At which biaxial strain in the (001) plane does the band gap of BaSn2PbO6 (P4/mmm) come to 0.240 eV, within 0.020 eV? Calculations with PBE in CP2K 2026.2 give the answer. Results can be looked up for the settings -1.6, -0.8, 0, +0.8 and +1.6 %, but not for any intermediate setting.

Starting at 0 %, we obtain 0.488 eV.

That is too high, and one run alone does not show which way to go, so a second run is made at +1.6 %. It gives 0.252 eV.

This is within the tolerance, so the search stops here.